**Strain along [0001] under uniaxial stress as a control on the volume per atom of Li3Fe3TeO8 (R-3m)**

I now ask what strain along [0001] under uniaxial stress brings the volume per atom of Li3Fe3TeO8 (R-3m) to 10.432 Å³, allowing a tolerance of 0.009 Å³. To find out, I carried out a series of PBEsol calculations in VASP. Calculations are available only at the following settings: -0.8, 0, +0.8 and +1.6 %.

A first calculation at 0 % yields 10.300 Å³.

It is known that stretching a crystal usually gives it more volume. With the current value too low, this points me towards +0.8 %, where the result is 10.363 Å³.

From the last two runs, a linear estimate puts the target at roughly +1.68 %. At +1.6 %, the nearest available setting, the result is 10.427 Å³.

This meets the target of 10.432 Å³ within the tolerance, which concludes the search.